**Finding the biaxial strain in the (0001) plane at which Na3I2Cl (P-3m1) reaches a target mean nearest-neighbour distance**

To locate the biaxial strain in the (0001) plane at which Na3I2Cl (P-3m1) attains a mean nearest-neighbour distance of 3.09 Å within 0.01 Å, we performed PBE+D3 calculations in GPAW at several settings. The setup permits computations at -1.5, 0, +1.5 and +3 %, and no further settings are included in the series.

At -1.5 %, the starting point of the search, the result is 3.03 Å. As the current result is too low and stretching a crystal usually moves its atoms apart, the search continues on the side this indicates, with +1.5 %. That run gives 3.07 Å. A linear estimate based on the two latest runs puts the target near +3.0 %. Running at +3 %, the nearest available setting, we obtain 3.09 Å. The target of 3.09 Å is thus met within the tolerance, which concludes the search.